The search covers 9 films with (11-20) faces and stops at one whose surface energy is 0.472 J/m², within 0.040 J/m². Calculations use MACE-MPA-0 in MACE, one candidate per run.

Earlier calculations provide the mean nearest-neighbour distance for the candidates as follows.

| candidate | crystal structure | film | mean nearest-neighbour distance (Å) |
|---|---|---|---|
| AgSbTeSe(11-20) | P3m1 | 8.5 Å | 2.7178 |
| BaAl2P2(11-20) | P6_3/mmc | 6.0 Å | 2.5014 |
| AgSnTeSe(11-20) | R3m | 6.3 Å | 2.7640 |
| Al3NiPt(11-20) | P3m1 | 8.3 Å | 2.4720 |
| In2AsP(11-20) | P3m1 | 8.4 Å | 2.5737 |
| CoNiAs2(11-20) | P-3m1 | 5.4 Å | 2.3093 |
| Al5As2P3(11-20) | R3m | 3.9 Å | 2.3350 |
| HfTaNbC3(11-20) | P3m1 | 4.8 Å | 2.1760 |
| Al2In3As2P3(11-20) | R3m | 4.1 Å | 2.4356 |

Among films with (11-20) faces, a larger mean nearest-neighbour distance mostly goes with a lower surface energy, according to earlier results. This guides the choice of candidates.

First calculated is BaAl2P2(11-20). Its surface energy comes out as 0.587 J/m². The result lies above the target. Next is In2AsP(11-20), whose mean nearest-neighbour distance of 2.5737 Å is larger, and the calculation gives 0.445 J/m². This crystal is the one that was looked for, and the search ends after two runs.